# Which biaxial strain in the (001) plane brings InN (zinc blende) to the desired density

The task was to determine the biaxial strain in the (001) plane that brings the density of InN (zinc blende) to 6.92 g/cm³ within 0.01 g/cm³. I used PBEsol in GPAW 26.7.0 for this. Runs are possible only at the following settings: -3, -2, -1 and 0 %.

A first run at -1 % gave a value of 6.98 g/cm³.

It is known that stretching a crystal usually lowers its density. As the value was too high, the next run used 0 %, and the result was 6.93 g/cm³. As this is within the tolerance, no further runs were needed. The search took two runs in total.